This section looks for the biaxial strain in the (001) plane at which the density of CaLa2S4 (I-42d) is 4.38 g/cm³, within 0.01 g/cm³. All runs use SevenNet-0 in SevenNet. The accessible settings are limited to -2, -1, 0, +1 and +2 %, and no intermediate values can be run.

Starting at 0 %, the result is 4.50 g/cm³. So far the result is too high, and stretching a crystal usually lowers its density. This points to +2 % as the next setting, which yields 4.39 g/cm³. This meets the target of 4.38 g/cm³ within the tolerance, and no further runs are needed after two runs.